The aim here is to find the strain along [0001] under uniaxial stress at which the band gap of GaInN2 (R-3m) equals 0.572 eV to within 0.010 eV. The calculations use PBE as implemented in FLEUR MaX-R8.1. All calculations start from structures relaxed beforehand with PBEsol. Calculations are available only at 0, +1, +2 and +3 %.

The search starts at 0 %, where the result is 0.619 eV. A value that is too high at the extreme setting of the range leaves only one direction open. The search continued with +2 % and obtained 0.524 eV.

From a linear estimate through the last two points, the target lies at about +1.0 %. The next run therefore uses +1 % and gives 0.598 eV. The neighbouring settings +1 % and +2 % give results on either side of 0.572 eV, both outside the tolerance. No setting in the search satisfies it. The best available is +1 %, with 0.598 eV, while a linear estimate puts the target at about +1.4 %.